The task was to find a crystal with a bulk modulus of 283 GPa, within 5 GPa, among 10 crystals that contain hafnium. Calculations used MACE-MPA-0 in MACE, one crystal after another. Earlier work had computed the volume per atom for all candidates. The values follow.

| candidate | volume per atom (Å³) |
|---|---|
| Hf4TiSi2SnO16 (P-4m2) | 12.0 |
| HfSiSn2O8 (Pmmm) | 11.6 |
| Hf3TiGe4 (Cmmm) | 19.1 |
| Ba2Hf2S5O (I4/mmm) | 23.0 |
| HfSi5C6 (Pm) | 11.4 |
| Zr2HfTiSi8 (Amm2) | 16.0 |
| Hf2TiSi3O12 (P2) | 16.0 |
| Zr6HfTaSi8 (Pm) | 17.2 |
| Hf3TiN4 (Pm-3m) | 11.2 |
| HfWSi4 (F222) | 14.8 |

Earlier results for crystals that contain hafnium showed a pattern. Those with a larger volume per atom mostly had a lower bulk modulus. This guided the choice.

HfSiSn2O8 was calculated first. The bulk modulus was 201 GPa. This was too low. We picked Hf3TiN4, with a smaller volume per atom of 11.2 Å³. The result was 280 GPa. This crystal met the target of 283 GPa. The search ended.